**Biaxial strain in the (110) plane as a control parameter for the in-plane stress of CaSn3 (Cu3Au type)**

Calculations with AM05 in VASP are used to locate the biaxial strain in the (110) plane at which CaSn3 (Cu3Au type) has an in-plane stress of -1.51 GPa, within 0.30 GPa. Calculations are available only at -3, -1.5, +1.5 and +3 %.

At +1.5 %, the starting point, the value is 1.50 GPa. It is known that more stretching needs more tensile stress. Given a result that is too high, the search continued with -3 %, which gave -2.87 GPa.

A straight line through the last two runs reaches the target at about -1.6 %. The nearest available setting is -1.5 %, which gives -1.63 GPa. With this result inside the tolerance, the search is complete.